# Finding the share of Ta replaced by Mo that gives Ta (bcc) a specified lattice parameter a

At which share of Ta replaced by Mo does the lattice parameter a of Ta (bcc) come to 3.3045 Å, within 0.0020 Å? Calculations with PBE, carried out in VASP, are used to answer this. The settings for which runs can be made are limited to 0, 3.12, 6.25 and 12.5 %. Values between or beyond these cannot be calculated.

The first run, at 6.25 %, gives 3.3106 Å.
This value is too high. Since a single run does not show in which direction to move, a second run is made at 3.12 %. It gives 3.3149 Å.
The straight line through the two most recent results meets the target at roughly 10.7 %. At 12.5 %, the nearest setting available, the result is 3.2983 Å.
No available setting meets the target of 3.3045 Å. The neighbouring settings 6.25 % and 12.5 % bracket it, yet both results fall outside the tolerance. The nearest is 6.25 %, at 3.3106 Å, and linear interpolation between the two places the target at about 9.3 %.